Which of 11 films that contain mercury has a work function of 2.7 eV, within 0.1 eV? We calculate the work function for one candidate at a time, with PBE in the unnamed plane-wave code. For each candidate, earlier calculations provide the mean nearest-neighbour distance. We list these values below.

```
candidate          crystal structure                    film  mean nearest-neighbour distance (Å)
MgHgS2(110)                   P4/mmm                  10.9 Å                               2.6371
Sr3Hg2(100)                   P4/mbm                   4.6 Å                               3.3042
Au9HgSn2(100)                     C2                   8.7 Å                               2.8040
Ba4CdHgSn2(10-10)               R-3m                   6.9 Å                               3.4512
FeHgPt2(110)                  P4/mmm                   6.1 Å                               2.6735
Ti2AlHg(110)                       –  8 Å, Hg at the surface                               2.8247
ZnHgPd2(101)                       –  9 Å, Hg at the surface                               2.6422
NaHg2(11-20)                  P6/mmm                  10.3 Å                               3.1399
SrAg2Hg(001)                    Cmcm                   3.8 Å                               2.9602
TiCo2Hg(110)                 Heusler                   4.3 Å                               2.3257
GaHg2PtPb2(11-20)               R-3m                   4.7 Å                               2.7568
```

Among films that contain mercury, a larger mean nearest-neighbour distance mostly goes with a smaller work function, as earlier results show. This guides our next pick.

The first candidate is TiCo2Hg(110). Its work function comes out as 4.3 eV. Too high. SrAg2Hg(001) has a larger mean nearest-neighbour distance, 2.9602 Å. Its result is 4.1 eV. The result lies above the target. The next candidate needs a larger mean nearest-neighbour distance. We take Ba4CdHgSn2(10-10) (3.4512 Å) and get 2.7 eV. This is within the tolerance of the target, and the search stops after three runs.